# Finding the biaxial strain in the (001) plane that gives ZrHfSiGeO8 (I-4m2) a chosen minimum direct gap

The aim is to set the biaxial strain in the (001) plane so that ZrHfSiGeO8 (I-4m2) reaches a minimum direct gap of 4.63 eV, to within 0.01 eV. Calculations with PBE in VASP are used for this. Bear in mind that the runs are limited to 0, +1.2, +2.4 and +3.6 %.

The first run is at 0 %. It gives 4.69 eV.

The first setting was the outermost one available. Its value was too high. So the remaining choices all lie on one side. We try +1.2 % next and obtain 4.63 eV. That is close enough to 4.63 eV. The search stops after two runs.